Calculations with PBE+U in VASP 6.6.1 were used to find which of 11 crystals of space group P321 has a formation energy of −3.16 eV/atom, within 0.08 eV/atom. We calculated one candidate at a time.

Each candidate is listed below with its known mean atomic mass.

```
candidate    mean atomic mass (u)
LiInCoF6                    32.74
TlFeSe2O8                   45.51
LiAlFeF6                    22.64
LiMnInF6                    32.30
La3ZrFe5O14                 43.96
NaMgCrF6                    23.70
Sr3CoGe5O14                 39.52
CsFeSe2O8                   39.56
NaInCoF6                    34.53
La3TiFe5O14                 42.08
La3HfFe5O14                 47.76
```

For crystals of space group P321, earlier results indicate that the formation energy is mostly higher where the mean atomic mass is higher. The choice of candidates follows this trend.

1. The first candidate was NaMgCrF6, with a formation energy of −3.32 eV/atom.
2. To raise the result, the next candidate needed a higher mean atomic mass. LiInCoF6, with 32.74 u, gave −2.75 eV/atom.
3. To lower the result, the next candidate needed a lower mean atomic mass. LiMnInF6, with 32.30 u, gave −2.96 eV/atom.

The search ended without a match. Given the results so far and the rule that guided the search, the wanted crystal should have a mean atomic mass between 23.70 u and 32.30 u. None of the untried candidates falls within this interval. The closest result was that of NaMgCrF6, at −3.32 eV/atom.